Films that contain magnesium: selection by ionisation energy

A search was made among 8 films that contain magnesium for an ionisation energy of 5.03 eV, within 0.04 eV, with each candidate calculated in turn using PBE+D3 in GPAW 26.7.0. Structural relaxation had been carried out separately, with PBEsol, prior to these calculations. For each candidate, the band gap obtained in earlier calculations is listed in the table that follows.

```json
[
  {"candidate": "MgCdSe2(110)", "crystal structure": "I-42d", "film": "4.2 Å", "band gap (eV)": 2.5},
  {"candidate": "MgSiAs2(110)", "crystal structure": "I-42d", "film": "12.6 Å", "band gap (eV)": 1.0},
  {"candidate": "MgO(110)", "crystal structure": "rock salt", "film": "17.9 Å", "band gap (eV)": 2.2},
  {"candidate": "MgGeN2(11-20)", "crystal structure": "P3m1", "film": "6.4 Å", "band gap (eV)": 1.1},
  {"candidate": "MgTe(10-10)", "crystal structure": "P6_3mc", "film": "7.9 Å", "band gap (eV)": 2.0},
  {"candidate": "Mg2ZnCdO4(11-20)", "crystal structure": "P3m1", "film": "6.6 Å", "band gap (eV)": 1.8},
  {"candidate": "Mg2AsCl(11-20)", "crystal structure": "R3m", "film": "8.7 Å", "band gap (eV)": 0.9},
  {"candidate": "Mg3H2Cl4(100)", "crystal structure": "I4/mmm", "film": "10.9 Å", "band gap (eV)": 4.2}
]
```

The choice of candidates was guided by earlier results for films that contain magnesium, in which the ionisation energy was mostly higher where the band gap was larger.

The first calculation, for MgCdSe2(110), yielded 6.05 eV. Being too high, the result led to the choice of MgGeN2(11-20), a crystal with a smaller band gap of 1.1 eV, which yielded 5.04 eV. With this result the search was complete, as the crystal met the target.